At which biaxial strain in the (001) plane does the volume per atom of In2Ge2O7 (C2/m) reach 13.63 Å³, within 0.01 Å³? I answer this with GAM calculations in VASP 6.6.1. Runs are available at 0, +0.5, +1 and +1.5 % and at no other setting.

My first run, at 0 %, gives 13.56 Å³. The current result is too low. I use the fact that stretching a crystal usually gives it more volume to choose the side, and run +1 %. The result is 13.69 Å³. I fit a straight line to the last two runs and read off about +0.54 %. The run at +0.5 %, the nearest available setting, gives 13.62 Å³. The result lies within the tolerance, so I am done after three runs.